Which of these 12 crystals that contain boron reaches a minimum optical phonon frequency of 52.17 cm⁻¹, within 7.00 cm⁻¹? Candidates are calculated singly with PET-OMat-S in UPET 0.3.1. Start from bulk modulus, known for each candidate from earlier calculations.

```json
[
  {"candidate": "CaPtB2O6", "structure": "R-3", "bulk modulus (GPa)": 120.19},
  {"candidate": "InBSb2", "structure": "P-4m2", "bulk modulus (GPa)": 55.37},
  {"candidate": "ScAlB4", "structure": "Pmmm", "bulk modulus (GPa)": 182.05},
  {"candidate": "Zr2MnMoB8", "structure": "Pmmm", "bulk modulus (GPa)": 248.35},
  {"candidate": "Zr4BS2N", "structure": "P-3m1", "bulk modulus (GPa)": 152.16},
  {"candidate": "LaB6", "structure": "Pm-3m", "bulk modulus (GPa)": 172.02},
  {"candidate": "WB2", "structure": "P6/mmm", "bulk modulus (GPa)": 265.57},
  {"candidate": "TaVB2", "structure": "R-3m", "bulk modulus (GPa)": 237.77},
  {"candidate": "In3B2As5", "structure": "R3m", "bulk modulus (GPa)": 60.90},
  {"candidate": "CoCuBC", "structure": "Amm2", "bulk modulus (GPa)": 204.79},
  {"candidate": "Zr2NbMoB8", "structure": "Pmmm", "bulk modulus (GPa)": 253.30},
  {"candidate": "CoNiB2", "structure": "Pmc2_1", "bulk modulus (GPa)": 278.69}
]
```

Earlier results for crystals that contain boron show that a higher bulk modulus mostly goes with a higher minimum optical phonon frequency. This guides the choice.

1. The search begins with Zr2MnMoB8, giving 138.85 cm⁻¹.
2. This is too high, so a crystal with a lower bulk modulus comes next: Zr4BS2N, with a bulk modulus of 152.16 GPa. It gives 95.65 cm⁻¹.
3. Too high, so the next pick has a lower bulk modulus: CaPtB2O6, 120.19 GPa, giving 170.68 cm⁻¹.
4. The value for CaPtB2O6 is further off than before, against the rule of thumb. Bulk modulus is not all that matters, and the search continues. To bring the value down, we choose a lower bulk modulus. InBSb2 has 55.37 GPa and gives 51.04 cm⁻¹.

This crystal meets the tolerance and ends the search.